The aim is to find the biaxial strain in the (001) plane at which NiAg2Sn (Pm) attains a mean nearest-neighbour distance of 2.656 Å (tolerance 0.001 Å). Calculations with SevenNet-0 in SevenNet are used to answer this. Calculations are available only at the following settings: 0, +1.2, +2.4 and +3.6 %.

The run at 0 % returns 2.668 Å. An extreme setting was used for the first run, and the resulting value exceeded the target. The remaining settings all lie on one side of it. Of these, +2.4 % came next and gave 2.661 Å.

From the last two runs, a linear estimate puts the target at approximately +4.1 %. The nearest setting that can be used is +3.6 %, which gives 2.656 Å. With this result inside the tolerance, the search stops.